**Screening crystals that contain nitrogen for a given density**

The aim is to find, among 17 crystals that contain nitrogen, a crystal with a density of 5.35 g/cm³, to within 0.20 g/cm³. Each candidate is calculated in turn with SevenNet-l3i5+D3(BJ) in SevenNet.

Known values of the mean atomic mass for the candidates:

| candidate | mean atomic mass (u) |
|---|---|
| Si5GeN8 (R-3m) | 23.2 |
| LiZnN (P2_1/c) | 28.8 |
| Sc3GaN4 (P-3m1) | 32.6 |
| Li2SnN2 (P-3m1) | 32.1 |
| Mg4SiGe3N8 (P1) | 28.5 |
| Y3AlGa4N8 (C222) | 42.8 |
| La2Lu2N3F3 (Pm) | 72.7 |
| KN3 (R-3m) | 20.3 |
| Sr2TiBr2N2 (I4/mmm) | 58.7 |
| Ge3Sn3N8 (Imm2) | 49.0 |
| LiN3 (R-3m) | 12.2 |
| AlGaIn4N6 (P3) | 53.3 |
| SiGeN2O (Cm) | 28.9 |
| MgGeN2 (Pna2_1) | 31.2 |
| Sc2GaN3 (I4/mmm) | 33.6 |
| Li2ZrN2 (P-3m1) | 26.6 |
| CaMg2N2 (P-3m1) | 23.3 |

I rely on a trend from earlier results for crystals that contain nitrogen: those whose mean atomic mass is higher mostly have a density that is higher. My first run is for AlGaIn4N6. The density is 6.32 g/cm³. Too high. I pick Ge3Sn3N8, with a lower mean atomic mass of 49.0 u, and get 6.91 g/cm³. The run for Ge3Sn3N8 goes against the tendency. Other factors besides the mean atomic mass matter. Since the value is too high, the next choice is Sc2GaN3, whose mean atomic mass is lower at 33.6 u. The result is 5.17 g/cm³. This crystal meets the target, which ends the search after three runs.